One candidate at a time, optB86b-vdW calculations in VASP give the volume per atom of 14 crystals that contain tantalum, until one reaches 10.55 Å³ within 0.80 Å³. The mean atomic mass of each candidate is already known:

| candidate | mean atomic mass (u) |
|---|---|
| TaTe4 (P4/mcc) | 138.3 |
| TaAl3 (I4/mmm) | 65.5 |
| TaTeS (P-6m2) | 113.5 |
| TaNbC (P-3m1) | 95.3 |
| TaNbTe8 (P422) | 129.5 |
| TaC (P6_3/mmc) | 96.5 |
| TaNb (Cmmm) | 136.9 |
| Ta2W3C5 (P-6m2) | 97.3 |
| TaWMo2 (P2/m) | 139.2 |
| TaVN2 (P-6m2) | 65.0 |
| TaC (zinc blende) | 96.5 |
| TaPt2 (I4/mmm) | 190.4 |
| Ta2WN3 (Amm2) | 98.0 |
| TaMo (CsCl type) | 138.4 |

For crystals that contain tantalum, earlier results show mean atomic masses and volumes per atom rising together in most cases, and the choice of candidates follows this.

TaNb comes first and gives 17.89 Å³.

Too high, so we move to a lower mean atomic mass: Ta2W3C5, with 97.3 u, gives 10.86 Å³.

This lies within tolerance, so this crystal is the one sought.